We look for the pressure that brings the lattice parameter c of Sr2HfTiO6 (P4/mmm) to 7.91 Å, within 0.02 Å, using SevenNet-l3i5 calculations in SevenNet. Only the settings 0, 3, 6 and 12 GPa are available for calculation.

The first run, at 6 GPa, gives 7.97 Å. So far the result is too high, and physics points the way: pressure usually shortens the lattice parameters. The search therefore tries 12 GPa and obtains 7.88 Å. Neither 6 GPa nor 12 GPa hits the target within the tolerance, although these neighbouring settings bracket 7.91 Å. The closest result belongs to 12 GPa, at 7.88 Å. Drawing a straight line between the two gives an estimate of about 10.0 GPa for where the target lies.